Density of Fe7Ni (Im-3m) as a function of strain along [110] under uniaxial stress

This search uses EAM in LAMMPS to find out at which strain along [110] under uniaxial stress the density of Fe7Ni (Im-3m) comes to 8.021 g/cm³, within 0.009 g/cm³. Runs can be done only at -3, -1.5, 0, +1.5 and +3 %, and at no other settings.

We start at 0 %, which gives 7.971 g/cm³.

-3 % comes next, because the value is too low and stretching a crystal usually lowers its density. This run gives 8.066 g/cm³.

The last two runs, joined by a straight line, suggest about -1.6 %. At -1.5 %, the nearest setting on offer, the result is 8.018 g/cm³.

Close enough to 8.021 g/cm³, so no further runs are needed.